To find the strain along [110] under uniaxial stress that gives Mg2ZnCdO4 (P4/mmm) a band gap of 0.188 eV within 0.005 eV, I ran PBE calculations in Quantum ESPRESSO 7.5. The available settings for runs are -2, -1, 0 and +1 %, and no others.

The first run, at 0 %, gives 0.233 eV. Since the result is too high and a single run shows no direction, I ran −1 % next. It gives 0.278 eV. Drawing a straight line through the last two results puts the target near +1.0 %. I ran the nearest setting, +1 %, and got 0.188 eV. This lies within the tolerance of the target, which ends the search.